Target lattice parameter c of ZnSiP2 (I-42d): scan over share of P replaced by As

This search looked for the share of P replaced by As at which ZnSiP2 (I-42d) had a lattice parameter c of 10.500 Å, within 0.020 Å. All runs used HSE06 in VASP 6.6.1. Calculations were possible only at 0, 25, 50, 75 and 100 %, so the search was restricted to these settings.

We started at 0 %, which gave 10.460 Å. The opening run sat at one end of the range of settings, and its result was too low. That left settings on one side only, and the run at 25 % that followed gave 10.572 Å. The target of 10.500 Å lay between the results for 0 % and 25 %, but neither came within the tolerance. The closest was 0 %, with 10.460 Å. A straight line between the two results reached the target at about 9 %.